Determination of the biaxial strain in the (001) plane at which NbCd (Pmma) attains a specified density

This entry documents a search for the biaxial strain in the (001) plane at which NbCd (Pmma) attains a density of 8.795 g/cm³ (tolerance 0.006 g/cm³), using CHGNet 0.3.0 in the chgnet package. Calculations are available only at the following settings: -0.5, 0, +0.5 and +1 %.

A first calculation at 0 % gives 8.830 g/cm³.

As stretching a crystal usually lowers its density, and the value obtained so far was too high, the search continued with +0.5 %. The result was 8.792 g/cm³.

This is within the tolerance, and the search ends here.

An interpolation between the runs places the exact value of 8.795 g/cm³ near +0.461 %.